Screening crystals of space group P3m1 for a chosen elastic constant C33

Out of 13 crystals of space group P3m1, we want the one with an elastic constant C33 of 103.55 GPa, within 2.00 GPa. Candidates are calculated in turn with GFN1-xTB, using tblite.

Earlier calculations provide the mean nearest-neighbour distance for every candidate, listed in the following table.

| candidate | mean nearest-neighbour distance (Å) |
|---|---|
| Ge11Pb | 2.5236 |
| Ga3AsP2 | 2.4482 |
| Al4GaInP6 | 2.4135 |
| Si5Ge4Sn3 | 2.4901 |
| NbSi3C4 | 1.9392 |
| Si3Ge3Sn2 | 2.5018 |
| Si3Sn13 | 2.7221 |
| Ge15Pb | 2.5210 |
| AlGa2As3 | 2.4563 |
| AlIn2P3 | 2.4867 |
| Al6SbP5 | 2.4004 |
| NbMo3Se4S4 | 2.4973 |
| AlGa5As6 | 2.4774 |

Earlier results for crystals of space group P3m1 show that those with a larger mean nearest-neighbour distance mostly have a lower elastic constant C33. We use this to choose the next candidate.

We start with Al4GaInP6: 131.50 GPa. Above the target, so a larger mean nearest-neighbour distance is next: Si5Ge4Sn3 with 2.4901 Å. Result: 131.49 GPa. Too high. We move to a larger mean nearest-neighbour distance and take Ge11Pb, with 2.5236 Å, which gives 114.15 GPa. Too high, which points to a larger mean nearest-neighbour distance. Si3Sn13, at 2.7221 Å, gives 104.32 GPa. The search stops with this crystal, since it is the one we were looking for.